Goal: among 8 crystals of two elements, find one with a minimum direct gap of 0.28 eV within 0.03 eV. The minimum direct gap is computed with PBE+D3 in SIESTA for one candidate after another. Before these calculations, all structures had been relaxed with PBE+D3(BJ).

The table below gives the known mean atomic mass of each candidate.

```
candidate        mean atomic mass (u)
InS (P6_3/mmc)                   73.4
Sb2Se3 (Pnma)                    96.1
GaSe (P6_3/mmc)                  74.3
InSe (P6_3/mmc)                  96.9
GaSe (P6_3mc)                    74.3
Bi2Se3 (R-3m)                   131.0
GaS (R-3m)                       50.9
InTe (P6_3/mmc)                 121.2
```

Earlier results for crystals of two elements show that those with a higher mean atomic mass mostly have a smaller minimum direct gap. This relation guides the choice among the candidates.

First run: InSe, giving 0.42 eV. That is too high, so the next candidate should have a higher mean atomic mass. I chose InTe, whose mean atomic mass is 121.2 u. It gives 0.33 eV. From the last two runs, a straight line reaches the target at a mean atomic mass of about 134.7 u. I took Bi2Se3 (131.0 u), the nearest one left, and got 0.20 eV. Search status: ended without a candidate. The guiding rule, applied to the results so far, places the wanted mean atomic mass between 121.2 u and 131.0 u. None of the candidates I have not yet tried lies in that window. For reference, the closest value I obtained was 0.33 eV, for InTe.